# Target mean nearest-neighbour distance of Ta6C2N (P312): scan over biaxial strain in the (0001) plane

The question was at which biaxial strain in the (0001) plane the mean nearest-neighbour distance of Ta6C2N (P312) would come to 2.170 Å, with a tolerance of 0.001 Å. Calculations with MACE-MPA-0 in MACE were used to answer it. Calculations were possible only at -1.5, -0.75, 0, +0.75 and +1.5 %, so the search was restricted to these settings.

Starting at -1.5 %, the calculation returned 2.165 Å.
Because stretching a crystal usually moves its atoms apart, a value that was too low pointed towards 0 %. The run at 0 % gave 2.175 Å.
Drawing a straight line through the last two results gave about -0.75 % for the target. The run at -0.75 %, the nearest possible setting, gave 2.170 Å.
With this result inside the tolerance, the search was complete after three runs.